For Zr2HfTiO8 (I-42m), the strain along [100] under uniaxial stress is sought that gives a transverse strain of −0.73 % to within 0.08 %. Each setting is evaluated with PBEsol in VASP. Calculations are available only at -3, -1.5, +1.5 and +3 %, so the question can be answered only for these settings.

A first calculation is made at −3 % and gives 0.92 %. It is known that a crystal that is stretched in one direction usually shrinks across it. With the current value too high, the search therefore continues at −1.5 %, where the result is 0.43 %. A straight line through the last two runs reaches the target at about +2.1 %. The nearest available setting is +1.5 %, which gives −0.38 %. From a straight line through the latest two points, the target is expected at about +2.8 %. The next run therefore uses +3 %, the closest available setting, and yields −0.71 %. This lies within the tolerance, and the search ends.